**Dependence of the volume per atom of TiAlCoAg (P4mm) on the biaxial strain in the (001) plane and choice of a working point**

At which biaxial strain in the (001) plane does the volume per atom of TiAlCoAg (P4mm) reach 13.96 Å³, within 0.01 Å³? This is answered by calculations with PBEsol in VASP 6.6.1. The possible settings for a run are limited to -3.6, -2.4, -1.2 and 0 %, so the answer has to be found among these values.

Run 1 is made at −2.4 %. It gives 13.84 Å³.

The present result is too low, and stretching a crystal usually gives it more volume. This points to 0 % as the next setting. There the value comes out at 14.01 Å³.

The last two runs, joined by a straight line, point to roughly −0.7 %. The closest setting that can be used is −1.2 %, and it yields 13.94 Å³.

The target of 13.96 Å³ lies between the results for −1.2 % and 0 %, which are neighbouring settings, but neither result is within the tolerance. The closest is −1.2 %, with 13.94 Å³. A straight line between the two results reaches the target at about −0.9 %.